# A target formation energy among crystals of space group P-3m1

The runs below search 10 crystals of space group P-3m1 for one with a formation energy of −0.7303 eV/atom, within 0.1000 eV/atom. Candidates are taken in turn, and each is calculated with LDA in VASP. Values of the mean nearest-neighbour distance for all candidates, taken from earlier calculations, appear in the following table.

| candidate | mean nearest-neighbour distance (Å) |
|---|---|
| LaYSc2O6 | 2.09 |
| CuPtSn2 | 2.64 |
| Ta3SiGe2 | 2.55 |
| Ta2NbGe3 | 2.58 |
| Sc5InN6 | 2.22 |
| Mg2CdO3 | 2.13 |
| ZnPt2Se3 | 2.48 |
| Sc2Ge2S5 | 2.55 |
| Ti4V2CN | 2.23 |
| In3Rh2 | 2.69 |

The choice of candidates followed a trend seen in earlier results for crystals of space group P-3m1, where a larger mean nearest-neighbour distance mostly comes with a higher formation energy. Calculating Mg2CdO3 first yields a formation energy of −2.4679 eV/atom. Being below the target, this calls for a larger mean nearest-neighbour distance. The next candidate is therefore ZnPt2Se3, whose mean nearest-neighbour distance of 2.48 Å leads to −0.3893 eV/atom. To bring the value down, the search turns to Ti4V2CN, which has a smaller mean nearest-neighbour distance of 2.23 Å. Its result is −0.6754 eV/atom. This crystal is the one that was looked for, and the search stopped here.